Picking a crystal by its bulk modulus among crystals of four elements

We are looking among 12 crystals of four elements for one with a bulk modulus of 93 GPa, give or take 9 GPa. Each candidate is calculated separately with LDA in VASP. Here is the volume per atom of each candidate, as found in earlier calculations.

```
candidate    structure  volume per atom (Å³)
In6Sb2As3P        Pmm2                 29.04
NbW2CN2          P-6m2                 10.20
Ba6GeSnO2        Fm-3m                 29.59
Sc2AlInN4         Pmmm                 10.64
MgHf2ZnO6           R3                 11.06
BaSrZr2O6        Fm-3m                 14.12
K2TaNbS6        P4/mmm                 21.78
BaScO2F         P4/mmm                 13.77
TaMnAlIr         F-43m                 13.65
AlBSbN             R3m                 14.18
MgZn2CdO4         Pmm2                 12.37
Al2In2SbAs3         Pm                 26.21
```

Among crystals of four elements, a larger volume per atom has mostly gone with a lower bulk modulus in earlier results. That guides which candidate we try.

Starting with Ba6GeSnO2, we get 46 GPa. Since that is too low, we choose In6Sb2As3P, with a smaller volume per atom of 29.04 Å³, and obtain 56 GPa. Too low, which points to a smaller volume per atom. K2TaNbS6, at 21.78 Å³, gives 93 GPa. This is the crystal we were after, found after three runs.